Biaxial strain in the (0001) plane and the in-plane stress of AlCuO2 (P6_3/mmc)

I wanted to know at which biaxial strain in the (0001) plane the in-plane stress of AlCuO2 (P6_3/mmc) reaches -2.60 GPa, within 0.50 GPa. I answered this with calculations using CHGNet 0.3.0 in the chgnet package. Calculations are possible at -2, -1, +1 and +2 % only, and at no other setting.

The first run, at +2 %, gives 4.70 GPa. The current value is too high. From physics, more stretching needs more tensile stress. The next setting is therefore +1 %, and there the value is 2.41 GPa. A straight line through the last two runs reaches the target at about -1.2 %. The nearest setting available is -1 %, which gives -2.81 GPa. The result meets the target of -2.60 GPa within the tolerance, so the search ends after three runs.